At which biaxial strain in the (001) plane does SiSn (Imm2) have a mean nearest-neighbour distance of 2.5111 Å, within 0.0010 Å? Calculations with MACE-MPA-0+D3(BJ) in MACE 0.3.16 provide the answer. The calculations can only be run at the following settings: -1.2, 0, +1.2 and +2.4 %.

The search begins at +1.2 %, where the value is 2.5303 Å. As stretching a crystal usually moves its atoms apart, and the present value is too high, the search moves towards 0 %. With this setting we obtain 2.5206 Å. From a straight line through the two latest points, the target should lie near −1.2 %. The closest setting available, −1.2 %, yields 2.5111 Å. This agrees with the target within the tolerance, which concludes the search.

The following table summarises the runs made, keeping the order in which they were done.

| strain (%) | mean nearest-neighbour distance (Å) |
|---|---|
| 1.2 | 2.5303 |
| 0 | 2.5206 |
| −1.2 | 2.5111 |